Finding the pressure that gives CaZn2SbN (Pmmm) a chosen lattice parameter a

For CaZn2SbN (Pmmm), the task is to find the pressure at which the lattice parameter a equals 3.2331 Å to within 0.0040 Å. The runs below are PBEsol calculations done in VASP. You may choose only among 0, 1.5, 3 and 4.5 GPa, since no other settings can be run.

At 1.5 GPa, the first run gives a value of 3.2829 Å. At this point the value is too high. It is known that pressure usually shortens the lattice parameters, so the search moves to 3 GPa. The result there is 3.2579 Å. The last two runs define a straight line, which crosses the target at about 4.5 GPa. At 4.5 GPa, the nearest available setting, the result is 3.2344 Å. Since this is close enough to 3.2331 Å, the search is complete.

The runs discussed above are gathered in the following table, listed in the order they were carried out.

| pressure (GPa) | a (Å) |
|---|---|
| 1.5 | 3.2829 |
| 3 | 3.2579 |
| 4.5 | 3.2344 |